The volume per atom of LaPd2 (P6/mmm) is to be brought to 22.693 Å³, within 0.030 Å³. The required biaxial strain in the (0001) plane is found by runs with PET-OMat-S, done in UPET 0.3.1. Only the settings -2, -1, 0, +1 and +2 % are available for runs.

The search is started at -2 %. The result is 22.490 Å³. 0 % is chosen next. The reason is that the current value is too low and stretching a crystal usually gives it more volume. The run at 0 % gives 22.847 Å³.

From a linear estimate, the target is expected near -0.9 %. So -1 % is used, as the closest setting. The result is 22.674 Å³. The tolerance is met, so no further runs are needed.